We look for the share of Hg replaced by Zn that gives HgTe (zinc blende) a maximum zone-centre vibration frequency of 166.6 cm⁻¹, to within 3.0 cm⁻¹. Each run is a PBEsol calculation in GPAW 26.7.0. The choice of settings is fixed. Calculations can be done at 0, 25, 50, 75 and 100 %, and at no other values.

Run one is at 50 %. It yields 173.8 cm⁻¹. Too high, then. With one run, the direction is not yet clear. We try 0 % next and get 133.1 cm⁻¹.

One side of the target is at 0 %, the other at 50 %. The run at 25 %, between them, gives 167.2 cm⁻¹. This is close enough to 166.6 cm⁻¹. The answer is 25 %, with 167.2 cm⁻¹, after three runs.